# Target band gap for Ba2ZrTiO6 (Fm-3m): a scan over strain along [001] under uniaxial stress

The aim is to find the strain along [001] under uniaxial stress at which the band gap of Ba2ZrTiO6 (Fm-3m) reaches 2.29 eV, within 0.01 eV. Calculations with LDA in VASP 6.6.1 answer this. Calculations could be carried out at 0, +1, +2 and +3 % and at no other settings.

We begin at 0 %. The result is 2.38 eV.

Since the first setting lies at one end of the range, a result that is too high leaves only one side open. The search moves to +2 %. This run gives 2.29 eV. The tolerance is met, and the search stops after two runs.